Exercise: screening crystals that contain nickel by Sommerfeld coefficient

We look for a crystal with a Sommerfeld coefficient of 1.52 mJ/(K²·mol of atoms), give or take 0.08 mJ/(K²·mol of atoms), among 12 crystals that contain nickel. The calculations use PBEsol+DMFT in w2dynamics 1.1.5 on the bands of Quantum ESPRESSO 7.5 and are done for one candidate at a time. Before these calculations, the structures were relaxed with a different method, r2SCAN. The calculations assume a paramagnet at 600 K.

The table below lists the quasiparticle mass enhancement for each candidate, taken from earlier calculations.

| candidate | mass enhancement |
|---|---|
| Hf2Ni (I4/mcm) | 1.0 |
| NiPt3Si4Ge4 (P4/mmm) | 1.0 |
| NiPtSi4 (P4/mmm) | 1.0 |
| NiBiO3 (Imma) | 2.7 |
| Ni2Si3Ge (Pn-3m) | 1.1 |
| Al4Ni3Pt (Cmmm) | 1.1 |
| VGaNi2 (Heusler) | 1.4 |
| NiCu2 (Cmcm) | 1.6 |
| NiSn (CsCl type) | 1.2 |
| AlNi2AgTe4 (I-42m) | 1.6 |
| ZrInNi4 (F-43m) | 1.4 |
| InNiSn (half-Heusler) | 1.1 |

We can be guided by a trend seen before in crystals that contain nickel: those with a larger quasiparticle mass enhancement mostly have a larger Sommerfeld coefficient.

A calculation for NiPtSi4 comes first and yields 0.75 mJ/(K²·mol of atoms).

The result is below the target. The next candidate should have a larger quasiparticle mass enhancement, so we take ZrInNi4 (1.4) and obtain 3.07 mJ/(K²·mol of atoms).

This is too high, so we turn to a crystal with a smaller quasiparticle mass enhancement: Ni2Si3Ge, with 1.1. It gives 0.70 mJ/(K²·mol of atoms).

The linear estimate from the last two results is a quasiparticle mass enhancement of about 1.2. We take NiSn, whose quasiparticle mass enhancement of 1.2 is nearest, and obtain 1.51 mJ/(K²·mol of atoms).

The result fits the target of 1.52 mJ/(K²·mol of atoms), so this is the crystal we wanted. In all, the search took four runs.